This section asks what strain along [001] under uniaxial stress brings the density of VGa3 (Pm-3n) to 6.66 g/cm³. A tolerance of 0.01 g/cm³ applies, and the calculations use PET-OMat-S in UPET 0.3.1. No settings other than -1.6, -0.8, 0, +0.8 and +1.6 % can be run.

The initial run is made at 0 % and gives 6.69 g/cm³. So far the value is too high. The relevant fact is that stretching a crystal usually lowers its density. Accordingly, +1.6 % is tried next. Its result is 6.63 g/cm³. Drawing a straight line through the two latest points places the target near +0.80 %. The run is made at +0.8 %, the nearest available setting, and gives 6.66 g/cm³. With this value the target is reached within the tolerance. The search is complete.